Which of 9 crystals that contain nitrogen has an effective hole mass of 0.75 mₑ, within 0.02 mₑ? We calculate the effective hole mass for one candidate at a time, with PBE in the unnamed code. Here is the band gap of each candidate, as found in earlier calculations.

| candidate | structure | band gap (eV) |
|---|---|---|
| YScAlN3 | P3m1 | 0.4 |
| Sc3Al2N5 | Immm | 0.6 |
| AlGa4In3N8 | Pm | 0.6 |
| AlGa4InN6 | Cm | 1.5 |
| Sc4AlGaN6 | C2/m | 0.6 |
| ScGa3In2N6 | Cm | 1.0 |
| B4P3N | R3m | 0.9 |
| Al4GaBN6 | Cm | 3.7 |
| ScAlGa2In2N6 | Cm | 1.2 |

For crystals that contain nitrogen, earlier results suggest that the effective hole mass is mostly larger when the band gap is larger. We let this guide the search. First comes ScAlGa2In2N6: 0.71 mₑ. The result is below the target, so we move to a larger band gap. The crystal AlGa4InN6, at 1.5 eV, gives 0.43 mₑ. The result for AlGa4InN6 moved away from the target, against the rule of thumb, so band gap is not all that counts. We continue the search. Since the value is too low, the next candidate has a larger band gap: Al4GaBN6 with 3.7 eV, giving 0.75 mₑ. This crystal meets the target within the tolerance, and the search ends after three runs.